The aim of this search is to find which of 17 films with (11-20) faces that contain nitrogen has a band gap of 1.67 eV, within 0.10 eV. The band gap is calculated for one candidate at a time with PBEsol in VASP.

For each candidate, the mean nearest-neighbour distance has been determined in earlier calculations. These values are as follows.

```
candidate,crystal structure,film,mean nearest-neighbour distance (Å)
AlIn3N4(11-20),P3m1,8.6 Å,2.01
ZnPbPN(11-20),P3m1,3.8 Å,2.06
YScAlN3(11-20),P3m1,8.0 Å,2.06
TaNbN2(11-20),P-6m2,8.8 Å,2.14
TiNbCN(11-20),R3m,7.6 Å,2.06
AlB3N4(11-20),P3m1,4.0 Å,1.52
InAlN2(11-20),R3m,4.9 Å,1.90
ScAlInN3(11-20),P3m1,6.2 Å,2.01
AlB2N3(11-20),P3m1,5.5 Å,1.50
AlBSbN(11-20),R3m,8.5 Å,1.78
BN(11-20),wurtzite,6.4 Å,1.49
Ga4SbAsN2(11-20),–,"7 Å, Sb at the surface",2.05
TiTaCN(11-20),R3m,7.7 Å,2.07
MgZnNF(11-20),P-6m2,5.3 Å,1.96
SrCaN(11-20),–,"7 Å, Sr at the surface",2.28
ZrWN2(11-20),P-6m2,7.3 Å,2.08
B2PN(11-20),R3m,5.8 Å,1.57
```

Earlier results for films with (11-20) faces that contain nitrogen show that those with a larger mean nearest-neighbour distance mostly have a smaller band gap, and this guides the choice of candidates. The search started from SrCaN(11-20), for which the calculated band gap is 0.00 eV. The last result is too low, so a crystal with a smaller mean nearest-neighbour distance was taken next: InAlN2(11-20), with a mean nearest-neighbour distance of 1.90 Å. It gave 0.52 eV. Since the value falls short of the target, the next candidate was chosen with a smaller mean nearest-neighbour distance. This is B2PN(11-20), at 1.57 Å, and the result was 1.09 eV. Because the result is too low, a candidate with a smaller mean nearest-neighbour distance followed, namely BN(11-20) with 1.49 Å. The calculated value is 3.54 eV. The last two results, taken on a straight line, point to a mean nearest-neighbour distance of approximately 1.55 Å. This is best matched among the remaining crystals by AlB3N4(11-20), with 1.52 Å. The result was 1.66 eV. The result matches the target of 1.67 eV, so this is the crystal that was looked for.